### Tuning the volume per atom of BiSbTe3 (R3m) through the share of Te replaced by Se

Calculations with PET-OMat-S+D3(BJ) in UPET are used to find the share of Te replaced by Se at which the volume per atom of BiSbTe3 (R3m) comes to 32.74 Å³, within 0.30 Å³. The available runs cover 0, 33.3, 66.7 and 100 % and nothing in between.

At 33.3 %, the first calculation yields 31.05 Å³. The value is below the target. One point gives no direction, so we try 66.7 % next and get 29.11 Å³. Treating the change between the last two runs as linear, we expect the target near 4 %. The run at 0 %, the nearest available, gives 32.90 Å³. This result falls inside the tolerance, and the search stops here.